NaHf2BiO6 (P4/mmm): setting the band gap by pressure

The goal is the pressure at which NaHf2BiO6 (P4/mmm) has a band gap of 2.375 eV, to within 0.020 eV. Runs use PBEsol in CP2K. All calculations start from structures relaxed with r2SCAN. The calculations can be run at 0, 5, 10 and 20 GPa and at no other settings.

The search begins at 0 GPa, with a result of 2.052 eV. 10 GPa is tried next and gives 2.228 eV. It was the only direction left, because the first run used an extreme setting and its value was too low. A straight line through the two latest runs hits the target near 18.4 GPa, so the next run is at 20 GPa. It gives 2.368 eV. The result lies within the tolerance, and the search ends after three runs.